The task: find, among 12 crystals of space group R-3, a crystal whose band gap is 0.8 eV within 0.1 eV. We run WC in GPAW 26.7.0, one candidate at a time. Before these calculations, the structures had been relaxed with PBE. This table gives the known mean atomic mass for every candidate.

| candidate | mean atomic mass (u) |
|---|---|
| ZnSiO3 | 28 |
| Li2NbSbO6 | 32 |
| Tl6TeO6 | 112 |
| KSbP2O8 | 29 |
| MgTiO3 | 24 |
| ZnPbCl6 | 61 |
| KV2SbO8 | 33 |
| AlGaO3 | 29 |
| InFeO3 | 44 |
| Cu2IrOsO6 | 61 |
| Li2NbAsO6 | 28 |
| Li2NbBiO6 | 41 |

Among crystals of space group R-3, a higher mean atomic mass has mostly gone with a smaller band gap in earlier results. That guides which candidate we try. For KV2SbO8, the first candidate, the band gap is 2.5 eV. Above the target, so a higher mean atomic mass is next: ZnPbCl6 with 61 u. Result: 0.8 eV. The search stops with this crystal, since it is the one we were looking for.